This search concerns 13 crystals that contain indium, of which one with a minimum direct gap within 0.050 eV of 1.779 eV is to be found. Each candidate is evaluated separately in FLEUR MaX-R8.1 with LDA (VWN). These calculations start from structures relaxed with a different method, PBEsol.

The mean atomic mass of each candidate is already known and is listed below.

| candidate | structure | mean atomic mass (u) |
|---|---|---|
| ScInN2 | Cmmm | 46.9 |
| ScAlInN3 | P3m1 | 38.1 |
| Al2In2Sb3As | Pmm2 | 90.5 |
| Sc3InN4 | R-3m | 38.2 |
| ScInN2 | P3m1 | 46.9 |
| YAl2InN4 | P3m1 | 39.2 |
| Y2ScInN4 | R3m | 49.2 |
| GaInP2 | P-4m2 | 61.6 |
| GaInO3 | R3c | 46.5 |
| YScInN3 | I4mm | 48.5 |
| In2BrN | R3m | 80.9 |
| Sc3InN4 | Pmmm | 38.2 |
| ZnIn2S4 | spinel | 60.5 |

For crystals that contain indium, earlier results indicate that the minimum direct gap is mostly smaller where the mean atomic mass is higher. The candidates are chosen on this basis.

A first calculation for In2BrN gave a minimum direct gap of 0.549 eV. To bring the value up, the next pick had a lower mean atomic mass. It was GaInO3, whose mean atomic mass was 46.5 u, and the result was 1.760 eV. This is within the tolerance of the target, so this crystal is the one sought, and the search was ended after two runs.